At what pressure does the volume per atom of PbSe (rock salt) reach 26.87 Å³, within 0.10 Å³? We answer this with r2SCAN calculations in VASP. Keep the available settings in mind. They are 0, 2, 4 and 6 GPa, and nothing in between.

The first try is at 2 GPa, and it gives 28.45 Å³. The last value was too high. Since pressure lowers the volume per atom, the right move is toward 6 GPa. The result there is 26.83 Å³. Good, that is within the tolerance. No more runs are needed.